**Searching over the biaxial strain in the (0001) plane for a target strain normal to the plane in GaInO3 (R-3)**

In this example we ask at which biaxial strain in the (0001) plane the strain normal to the plane of GaInO3 (R-3) reaches -1.6 %, within 0.2 %. We answer the question with calculations using PBE in the unnamed code. In the present case, a calculation can be run at -2, -1, +1 and +2 % only.

Our starting point is -1 %, which gives 0.8 %. The value so far is too high. We know that a crystal that is stretched in a plane usually gets thinner across it, so the next setting to try is +2 %. It gives -1.6 %. This is within the tolerance of the target, so the search ends here after two runs.